The question is which of 13 films that contain gallium has an ionisation energy of 5.121 eV, within 0.050 eV. We calculate the ionisation energy one candidate at a time, with PBEsol in Quantum ESPRESSO. Before choosing, we list the band gap of each candidate, which earlier calculations have already provided.

```
candidate,crystal structure,film,band gap (eV)
InGaZnO4(11-20),R3m,8.3 Å,1.40
Al2GaAs2P(010),Imm2,11.9 Å,0.97
GaAlN2(100),Pmn2_1,6.3 Å,2.31
AlGaIn4N6(010),Cm,15.3 Å,0.66
AlGa4P5(100),I-4m2,5.8 Å,0.31
AlGaInN3(001),P2_1,14.7 Å,1.60
Al3Ga2Sb4As(11-20),R3m,8.6 Å,0.67
AlGaInP3(11-20),P3m1,5.9 Å,0.51
Ga3In2SbAs4(100),I-4m2,4.2 Å,0.59
AlGa2P3(11-20),P3m1,7.7 Å,1.18
GaAuTeSe(11-20),R3m,8.6 Å,0.86
Li3AlGa2O6(010),C2/m,4.3 Å,2.08
AlGa4As4P(100),I-4m2,8.0 Å,0.96
```

For films that contain gallium, earlier results suggest that where the band gap is larger, the ionisation energy is mostly higher as well. That points us toward the next candidate. We start with Al2GaAs2P(010), which gives 5.271 eV. Since the value is too high, we pick a candidate with a smaller band gap. That is Al3Ga2Sb4As(11-20), at 0.67 eV, which yields 4.830 eV. From a linear estimate based on the last two results, the target lies at a band gap of about 0.87 eV. The nearest remaining candidate, GaAuTeSe(11-20) with 0.86 eV, gives 5.152 eV. With this crystal the target of 5.121 eV is met, and the search ends after three runs.